The question here is at which biaxial strain in the (0001) plane the volume per atom of YAgSn (P6_3mc) reaches 24.219 Å³, within 0.060 Å³. Calculations with r2SCAN in VASP 6.6.1 are used to answer it. Within this work, runs are possible at 0, +1.2, +2.4 and +3.6 % and at no other settings.

First, 0 % is tried, giving 23.804 Å³. It is known that stretching a crystal usually gives it more volume. With the present value too low, the next run therefore uses +2.4 %, which yields 24.594 Å³. A straight line through the last two runs reaches the target at about +1.3 %. The nearest available setting is +1.2 %, and it gives 24.191 Å³. The run at +1.2 %, with 24.191 Å³, meets the target of 24.219 Å³. In all, three runs were needed.